Setting the minimum direct gap of BaTe (rock salt) through the thickness of a film with (110) faces

For BaTe (rock salt), a minimum direct gap of 1.24 eV is wanted, within 0.01 eV. The thickness of a film with (110) faces that gives it is found from PBEsol calculations in PySCF 2.15.1. Before these calculations, the structures had been relaxed with PBE. The runs are limited to 7.5, 12.5, 17.5 and 22.6 Å.

At 12.5 Å, a first value of 1.06 eV is obtained.
This is too low. From one run, the direction is not known. So a second run is made at 17.5 Å. It gives 1.21 eV.
The step went the right way. It fell short, so 22.6 Å is taken next. It gives 1.24 eV.
With this, the tolerance is met after three runs. No further runs are made.

The runs are collected in the table below. They are given in the order in which they were carried out.

```
thickness (Å)  minimum direct gap (eV)
12.5                              1.06
17.5                              1.21
22.6                              1.24
```